Selecting one of the crystals of space group Imm2 by its mean nearest-neighbour distance

One at a time, candidates from 9 crystals of space group Imm2 are calculated with PBE in VASP, until one shows a mean nearest-neighbour distance of 2.3043 Å within 0.0200 Å.

Below, each candidate is listed with its mean atomic mass, which is known beforehand.

```
candidate	mean atomic mass (u)
LuScTa2O8	59.15
AlGaBP3	33.41
HfTiVN3	53.22
Na2Sb2SeO3	52.06
AlB2P3	23.59
Si4Ge5Sn	59.42
Ga2InAsP2	65.19
LuAlGaN3	52.28
AlGa4N5	37.59
```

Among crystals of space group Imm2, a higher mean atomic mass has mostly gone with a larger mean nearest-neighbour distance in earlier results, and the search uses this as a guide. The calculation for Si4Ge5Sn, the first candidate, gives 2.4416 Å. Too high, so Na2Sb2SeO3 is tried next, with a lower mean atomic mass of 52.06 u. Its result is 2.2989 Å. Since the value is within the tolerance, this crystal is the answer, and no further crystals need to be checked.